Which of 11 sulfur-doped crystals has a change in volume per atom of 4.32 %, within 0.30 %? Each candidate is calculated in turn. The calculations use r2SCAN in VASP 6.6.1. The distance to the site's neighbours of every candidate is known from earlier calculations. It is listed below.

```
candidate  crystal structure                     defect  mean distance to neighbours (Å)
ZrCoSb          half-Heusler  S-doped, cell of 24 atoms                            2.562
Na4AgCl5                Immm  S-doped, cell of 30 atoms                            2.684
KCl                CsCl type  S-doped, cell of 32 atoms                            3.295
InAs               rock salt  S-doped, cell of 32 atoms                            2.832
GaIn2Te3               P-3m1  S-doped, cell of 24 atoms                            2.959
Ge3Sn3N8                 P-6  S-doped, cell of 28 atoms                            2.446
B6AsP5                    Cm  S-doped, cell of 24 atoms                            2.011
Al3Ga3PN5               P3m1  S-doped, cell of 36 atoms                            2.322
Mg2SiGeN4                 Pc  S-doped, cell of 32 atoms                            2.298
Ti4C3N                 Pm-3m  S-doped, cell of 32 atoms                            2.327
Zr3GeO8                I-42m  S-doped, cell of 24 atoms                            2.482
```

The candidates are sulfur-doped crystals. For such sulfur-doped crystals, earlier results link a larger distance to the site's neighbours with a smaller change in volume per atom in most cases. The choice relies on this link.

The search starts with S-doped Ge3Sn3N8. The result is 3.23 %. This lies below the target. The search moves to a smaller distance to the site's neighbours. The candidate is S-doped Al3Ga3PN5 (2.322 Å), and it gives 4.15 %. That is the crystal looked for. No further candidates are needed.